Screening crystals that contain silver by longitudinal speed of sound

The task is to find, among 12 crystals that contain silver, one with a longitudinal speed of sound of 4.730 km/s within 0.050 km/s. Each candidate is calculated in turn with LDA in CP2K 2026.2.

Earlier calculations give the following values of mean nearest-neighbour distance for the candidates.

| candidate | mean nearest-neighbour distance (Å) |
|---|---|
| GaCd2AgSe4 (I-42m) | 2.4829 |
| Al2GaAg3Se6 (C2) | 2.4462 |
| CuAgHgSnSe4 (I-4) | 2.4502 |
| CuAgHgSiTe4 (I-4) | 2.5901 |
| AgGaS2 (I-42d) | 2.3255 |
| YInAg2S4 (I-4) | 2.4778 |
| AlGaAg2Se4 (I-4) | 2.4392 |
| AlGaCuAgTe4 (I-4) | 2.5785 |
| AlCuAg (P3m1) | 2.5697 |
| Ag3Hg (Cu3Au type) | 2.8965 |
| GaCd2AgS4 (I-42m) | 2.3601 |
| Zn2GaAgS4 (I-42m) | 2.3032 |

Among crystals that contain silver, a larger mean nearest-neighbour distance has mostly gone with a lower longitudinal speed of sound in earlier results, so the search uses this as a guide. The first candidate is YInAg2S4, with a longitudinal speed of sound of 4.056 km/s. That is too low, so a crystal with a smaller mean nearest-neighbour distance comes next: Zn2GaAgS4, with a mean nearest-neighbour distance of 2.3032 Å. It gives 5.180 km/s. A straight line through the last two results puts the target at a mean nearest-neighbour distance of about 2.3731 Å. Of the crystals left, GaCd2AgS4 comes nearest (2.3601 Å) and gives 4.458 km/s. The straight line through the last two points meets the target at a mean nearest-neighbour distance near 2.3387 Å. The candidate closest to this is AgGaS2 (2.3255 Å): 4.739 km/s. The search therefore ends here, after four runs, with the crystal that reaches 4.730 km/s.